Which of 11 crystals that contain gallium has a bulk modulus of 53.7 GPa, within 5.0 GPa? The bulk modulus is calculated with PBE in VASP, one candidate at a time.

Previously calculated values of mean nearest-neighbour distance are as follows.

| candidate | mean nearest-neighbour distance (Å) |
|---|---|
| Ga2AsP (P3m1) | 2.414 |
| GaSb (NiAs type) | 2.911 |
| Ga4As3P (P-43m) | 2.438 |
| Al2GaInSb4 (I-42m) | 2.713 |
| GaInTe3 (P6_3/mmc) | 2.859 |
| YScGaN3 (P3m1) | 2.265 |
| AlGa2P2N (Cm) | 2.097 |
| ScGaAu2O4 (P-3m1) | 2.073 |
| ScGaIn2O6 (P-6m2) | 2.059 |
| AlGaBiP (Pmm2) | 2.522 |
| Al3GaO6 (R-3) | 1.882 |

The choice of candidates follows a trend seen in earlier results for crystals that contain gallium, where a larger mean nearest-neighbour distance mostly goes with a lower bulk modulus.

1. The calculation for AlGa2P2N, chosen first, gives a bulk modulus of 96.4 GPa.
2. With the result too high, the search turns to a larger mean nearest-neighbour distance. Ga2AsP, with 2.414 Å, gives 68.2 GPa.
3. A linear estimate based on the last two results points to a mean nearest-neighbour distance of about 2.577 Å, and AlGaBiP, the nearest remaining candidate at 2.522 Å, yields 52.4 GPa.

The result agrees with the target of 53.7 GPa within the tolerance. The search ends with this crystal.